Screening crystals of four elements for a target effective electron mass

This search covers 11 crystals of four elements. The target is an effective electron mass of 0.82 mₑ, with a tolerance of 0.04 mₑ, and I calculate the candidates singly with PBE in the unnamed code. Before choosing, I collected the band gap of each candidate from earlier calculations, as shown in the following table.

| candidate | band gap (eV) |
|---|---|
| MgZnSnO4 (Imma) | 0.897 |
| InTlPb2I6 (Amm2) | 2.009 |
| HfTi2Sn3O9 (P4mm) | 0.971 |
| SrCaNCl (R3m) | 2.148 |
| NaZr2BiO6 (Amm2) | 3.268 |
| Li4Zn4As3P (P-43m) | 0.758 |
| Ba4CaZr5O15 (Cmmm) | 3.181 |
| Zn3Cd3Se5S (P3m1) | 0.654 |
| Ag2ReTcO8 (I-4) | 2.079 |
| LiSn2BiO6 (P4/mmm) | 1.602 |
| Zr2As3PS12 (Pm) | 0.936 |

Earlier results for crystals of four elements indicate that the effective electron mass tends to be larger when the band gap is larger, so I chose candidates with this in mind. The first calculation, for HfTi2Sn3O9, gives 1.12 mₑ. The value is above the target. I therefore chose Zn3Cd3Se5S, with its smaller band gap of 0.654 eV, and got 0.08 mₑ. From a linear estimate over the last two runs, the band gap should be about 0.880 eV. The closest remaining candidate is MgZnSnO4 at 0.897 eV, which gives 0.21 mₑ. Since the result is too low, I moved to Zr2As3PS12, whose band gap is larger at 0.936 eV. The result is 0.84 mₑ. I therefore ended the search here, since this is the crystal I set out to find.